Sought: a crystal among 11 crystals of space group R3m with an elastic constant C12 of 194 GPa, to within 4 GPa. Calculations use MACE-MPA-0 in MACE, one candidate after another. Each candidate's volume per atom is known from earlier calculations and appears in the following table.

| candidate | volume per atom (Å³) |
|---|---|
| MgCuO2 | 12.0 |
| Mg6CdTe5Se2 | 32.5 |
| In4CdAs4Se | 29.9 |
| Al4Ga4AsP3N4 | 16.1 |
| Zn4CdSeS4 | 22.1 |
| KNbS3 | 24.3 |
| Mg4CdTeS4 | 26.0 |
| In4BiSbP2 | 32.0 |
| ZrNbSiN | 14.8 |
| Zr2HfNb2N5 | 11.6 |
| Hf3TiC3N | 11.9 |

For crystals of space group R3m, earlier results show that the elastic constant C12 is mostly lower when the volume per atom is larger, so the next candidate is chosen with that in mind.

Mg6CdTe5Se2 comes first. Its elastic constant C12 is 30 GPa.

Since the value is too low, Zr2HfNb2N5 follows, with its smaller volume per atom of 11.6 Å³. The result is 195 GPa.

This crystal is the one that was looked for, so the search ends here.